## Finding a crystal with a wanted entropy at 298 K among crystals that contain zinc

Which of 10 crystals that contain zinc has an entropy at 298 K of 34.85 J/(K·mol of atoms), within 1.00 J/(K·mol of atoms)? We calculate the entropy at 298 K for one candidate at a time with PBEsol in Quantum ESPRESSO 7.5. Earlier calculations give the volume per atom of each candidate:

```
candidate         volume per atom (Å³)
CaZn5 (P6/mmm)                    16.6
YZn (CsCl type)                   21.8
LaZn (CsCl type)                  25.1
ZnCdTe2 (P3m1)                    31.1
MgZnO2 (P4/mmm)                    9.5
CaZnC2O6 (R-3)                    10.6
ZnAu (CsCl type)                  15.2
BaZn (R-3m)                       31.7
ScZn (CsCl type)                  17.9
CdZnS2 (P-4m2)                    21.8
```

Earlier results on crystals that contain zinc show volume per atom and entropy at 298 K rising together in most cases. So a larger volume per atom points to a higher entropy at 298 K. MgZnO2 is tried first. Its entropy at 298 K is 18.83 J/(K·mol of atoms). Since the value is too low, the next candidate has a larger volume per atom. That is ScZn, with 17.9 Å³. Its result is 35.49 J/(K·mol of atoms). This crystal fits. No further candidate is needed.